Search over pressure for a target minimum direct gap in K2Se (antifluorite)

This search fixes the pressure for which K2Se (antifluorite) reaches a minimum direct gap of 2.69 eV, give or take 0.06 eV. Calculations: PBEsol, the unnamed code. The setup allows runs at -2, -1, 0, 0.3, 0.7, 1.5, 3, 5, 7.5 and 10 GPa and at no other settings.

First run at 5 GPa: 2.89 eV. The result lies above the target. To find out which way to go, we run at 1.5 GPa and get 2.50 eV.

A straight line through the last two runs reaches the target at about 3.21 GPa. The nearest available setting is 3 GPa, and it gives 2.68 eV. That lies close enough to 2.69 eV, and the search ends after three runs.